Which of 13 crystals that contain lanthanum has a transverse speed of sound of 2.2 km/s, within 0.1 km/s? We calculated the transverse speed of sound with PBEsol in CP2K, one candidate at a time.

The following table gives the known mean atomic mass of each candidate.

| candidate | structure | mean atomic mass (u) |
|---|---|---|
| LaTlSe2 | R-3m | 125 |
| La2NbCrGe6 | P-3m1 | 86 |
| Ca3La3CdPb | R-3m | 107 |
| LaP | rock salt | 85 |
| KLaHf2O6 | P4/mmm | 63 |
| LaS | rock salt | 85 |
| Ca3La3Cd2 | R-3m | 95 |
| LaAl2 | cubic Laves | 64 |
| La2O3 | P-3m1 | 65 |
| LaScAl4 | F-43m | 49 |
| LaAs | rock salt | 107 |
| KLaTi2O6 | Fm-3m | 37 |
| LaSe | rock salt | 109 |

Among crystals that contain lanthanum, a higher mean atomic mass has mostly been found together with a lower transverse speed of sound in earlier results, and the selection of candidates was guided accordingly.

1. For La2NbCrGe6, the first candidate, the calculation yields 3.1 km/s.
2. As the result exceeds the target, we turned to a crystal with a higher mean atomic mass, namely LaSe (109 u), which yields 2.2 km/s.

This crystal thus satisfies the target of 2.2 km/s within the tolerance and is the one sought.